**Matching a target lattice parameter a within a set of crystals of space group P-4m2 that contain phosphorus**

The question here is which of 11 crystals of space group P-4m2 that contain phosphorus has a lattice parameter a of 3.951 Å, within 0.020 Å, where the lattice parameter a is calculated with MS2 in GPAW 26.7.0 one candidate at a time.

Below, each candidate is shown with its mean atomic mass, known beforehand.

```
candidate  mean atomic mass (u)
InBP2                        47
Na2InAgP2                    55
GaInP2                       62
Al2AsP                       40
Ga2AsP                       61
AlInP2                       51
Na2InCuP2                    48
GaBP2                        36
Na2InAuP2                    70
GaAlP2                       40
Na2LiInP2                    38
```

Earlier results for crystals of space group P-4m2 that contain phosphorus show that those with a higher mean atomic mass mostly have a larger lattice parameter a, and this guides which candidate to try next. The search begins with Na2InAuP2, at 4.174 Å. The target lies below this value. The next crystal should have a lower mean atomic mass, and Ga2AsP, at 61 u, is chosen. Its result is 3.951 Å. This is the crystal we were looking for, so the search ends here, after two runs.